For CaF2 (fluorite), runs with PBEsol in the unnamed code were used to locate the share of Ca replaced by K that gives a lattice parameter a of 5.4943 Å ± 0.0070 Å. Calculations are available only at the following settings: 0, 6.25, 12.5 and 25 %.

Starting at 0 %, the value obtained is 5.4205 Å. A value that is too low at the outermost setting leaves only one direction open. This was the outcome of the first run, and the search continued with 6.25 %, which gave 5.4562 Å. A linear estimate from the last two results places the target near 12.9 %. The closest setting, 12.5 %, gives 5.4926 Å. With this result the target of 5.4943 Å is met within the tolerance, and the search ends.